The task is to find the pressure at which Al2PN (P3m1) has a lattice parameter c of 17.2370 Å, within 0.0090 Å. The calculations are carried out with PET-OMAD-S in UPET. The runs are restricted to 0, 1.5, 3, 4.5 and 6 GPa, and no other settings can be used.

The first run, at 0 GPa, gives 17.3298 Å.

Our value is too high. It is known that pressure usually shortens the lattice parameters, so the search continues with 3 GPa. This gives 17.2341 Å. That is within the tolerance, so the search finishes after two runs.